Target: a mean nearest-neighbour distance of 2.676 Å for ZnGaInTe4 (I-4), within 0.002 Å. The setting varied is biaxial strain in the (001) plane, and each run uses r2SCAN in VASP. Calculations are restricted to -3, -1.5, 0, +1.5 and +3 %, with no values in between.

Starting at +1.5 % gives 2.683 Å. So far the value is too high. It is known that stretching a crystal usually moves its atoms apart. Accordingly, -1.5 % is tried next and gives 2.661 Å. The straight line through the two most recent runs meets the target at about +0.5 %. At 0 %, the nearest setting, the result is 2.675 Å. The result is close enough to the target, and no further runs are needed.